One candidate at a time, the density of 8 crystals of three elements is calculated with PBEsol in VASP until one comes to 9.662 g/cm³ within 0.200 g/cm³. The candidates are listed below with their mean atomic mass, which is already known.

```
candidate     structure  mean atomic mass (u)
Pt8SiGe3         I4/mmm                   151
NbGaO4             C2/m                    38
Ag3PtSn4           P2/m                   124
MnFe3Ni4           P2/m                    57
TiSi3O8            Pmmm                    22
CrPbO4             Pnma                    54
TiRuSb     half-Heusler                    90
ReTcO6           P4/mmm                    47
```

In crystals of three elements, as earlier results show, a higher density mostly accompanies a higher mean atomic mass. The search uses this as a guide.

Candidate one is Pt8SiGe3: 15.492 g/cm³. The last result is too high, so a crystal with a lower mean atomic mass comes next: TiRuSb, at 90 u. It gives 7.981 g/cm³. The result falls short, so a higher mean atomic mass is tried: Ag3PtSn4, at 124 u, gives 9.453 g/cm³. Search closed without a match. On the results so far and the rule guiding the search, the wanted crystal should have a mean atomic mass between 124 u and 151 u, but none of the untried candidates falls within that range. The nearest result was that of Ag3PtSn4, at 9.453 g/cm³.